We seek the pressure at which NbMo (Cmmm) has a minimum optical phonon frequency of 191.45 cm⁻¹, to within 0.70 cm⁻¹, and determine it with PBE calculations in VASP. Only a discrete set of settings can be examined here, namely 0, 4, 8 and 16 GPa.

Starting at 8 GPa, we find 196.55 cm⁻¹.
Too high, then. To learn which way the value moves, a second run is made at 0 GPa, yielding 190.09 cm⁻¹.
Between the results at 0 GPa and 8 GPa lies the target, so we calculate next at 4 GPa, which lies between them, and find 193.52 cm⁻¹.
The available settings do not allow the target of 191.45 cm⁻¹ to be met within the tolerance. The two neighbouring settings 0 GPa and 4 GPa bracket it, and 0 GPa comes nearer, with 190.09 cm⁻¹. A straight line between their results meets the target at about 1.6 GPa.

The following table summarizes the runs just described, listed in the order in which they were made.

| pressure (GPa) | min. optical phonon at Γ (cm⁻¹) |
|---|---|
| 8 | 196.55 |
| 0 | 190.09 |
| 4 | 193.52 |